## Tuning the volume per atom of Sb (R-3m) by strain along [11-20] under uniaxial stress

Target: volume per atom of Sb (R-3m) equal to 31.92 Å³, tolerance 0.01 Å³. Variable: strain along [11-20] under uniaxial stress. Method: PBE. Program: the unnamed code. Runs are available only at the following settings: 0, +0.5, +1 and +1.5 %.

Run 1, at 0 %: 31.87 Å³. Because stretching a crystal usually gives it more volume, and the value obtained so far is too low, the search moves to +0.5 %. This run gives 31.92 Å³. This meets the target within the tolerance, which concludes the search.